Crystals that contain aluminium: a search on mean nearest-neighbour distance

Question: which of 12 crystals that contain aluminium has a mean nearest-neighbour distance of 2.13 Å, within 0.03 Å? We calculate the mean nearest-neighbour distance one candidate at a time, using SevenNet-l3i5 in SevenNet.

We list the mean atomic mass of each candidate, which is already known.

| candidate | structure | mean atomic mass (u) |
|---|---|---|
| TiAlPtRu | P4mm | 92.75 |
| YAlPd | P-62m | 74.10 |
| AlBP2 | P3m1 | 24.93 |
| YAl2N3 | P-3m1 | 30.82 |
| AlGaSbAs | R3m | 73.35 |
| VZn4AlO8 | P2/m | 33.39 |
| AlGa3P4 | Amm2 | 45.01 |
| AlInSbN | R3m | 69.39 |
| Hf3Ta3Al6C10 | P-3m1 | 61.83 |
| Al6CoCu4Ir | P2/m | 55.60 |
| LuAlGa2O6 | R3 | 43.74 |
| AlNi | R-3m | 42.84 |

In earlier results for crystals that contain aluminium, candidates whose mean atomic mass is higher mostly have a mean nearest-neighbour distance that is larger. We rely on this when choosing.

The first candidate is Al6CoCu4Ir. Its mean nearest-neighbour distance comes out as 2.48 Å. Above target. The next choice is YAl2N3, with a lower mean atomic mass of 30.82 u. Its result is 2.15 Å. This crystal meets the target of 2.13 Å within the tolerance. We stop here, after two runs.